The aim is to find the strain along [11-20] under uniaxial stress at which CdCl2 (R-3m) has a minimum direct gap of 3.712 eV, within 0.008 eV. Method: PBE+D3(BJ) in SIESTA. The search is limited to -2, -1, 0, +1 and +2 %, as runs at other settings are not possible.

The first run, at 0 %, gives 3.642 eV.

The value is below the target. With one run the direction is unknown, so a second run follows at −2 %. It gives 3.714 eV. This is within the tolerance of the target, so the search ends.